The task is to find a crystal with an effective electron mass of 0.13 mₑ, within 0.02 mₑ. There are 12 crystals of space group P-3m1 to choose from. We calculate them one by one with PBE in the unnamed code. The band gap of every candidate is known from earlier calculations. Here they are.

| candidate | band gap (eV) |
|---|---|
| BaSr2Sn3O9 | 0.83 |
| MgPb2Te2Se | 0.48 |
| BaSr2Hf3O9 | 3.71 |
| LaLu2BiO6 | 1.28 |
| HgSnPb4Se6 | 0.32 |
| Ag3HBr2 | 0.65 |
| LaAl2BiO6 | 2.26 |
| Zr2HfO6 | 3.39 |
| SrMgNb2Pb2O9 | 2.80 |
| Li2ScAlO4 | 3.50 |
| BaSr2Zr3O9 | 3.27 |
| BaSr2Ti3O9 | 1.81 |

For crystals of space group P-3m1, earlier results link band gap and effective electron mass. Where the band gap is larger, the effective electron mass is mostly larger too. This helps us pick candidates.

Our first choice is LaLu2BiO6. The calculated effective electron mass is 0.53 mₑ.

This lies above the target. So we move to a smaller band gap. HgSnPb4Se6 has 0.32 eV and gives 0.13 mₑ.

It is within the tolerance, so the search ends with this crystal.